### Matching a target volume per atom within a set of crystals of space group Pm

Out of 15 crystals of space group Pm, which one has a volume per atom of 15.074 Å³, to within 0.700 Å³? I calculated the candidates one by one with PBEsol in VASP 6.6.1. For each candidate, the known mean atomic mass is given in the following table.

```
candidate      mean atomic mass (u)
Cd10Te3Se5S2                     98
ZrHfTiPdSi4                      67
Rb2TaNbO6                        54
NiCu4AgBi2                      105
Ga2Sb2AsP3                       69
Al4C2SO                          23
Mo4SiGe7                         77
Y2Ti4AgAuO12                     43
RbYCdN2                          63
Sr3CaBr2N2                       61
In3SbP2                          88
LaYH2O4                          37
Ba2Sc4ZrHfO12                    46
Li3PdPt6                        130
TaNbW2Te8                       139
```

For crystals of space group Pm, earlier results show that those with a higher mean atomic mass mostly have a larger volume per atom. That helps decide which candidate to try next.

The first candidate, TaNbW2Te8, gives 25.168 Å³. Too high, so the next choice is Mo4SiGe7, whose mean atomic mass is lower at 77 u. The result is 15.300 Å³. So this is the one, and the search ends after two runs.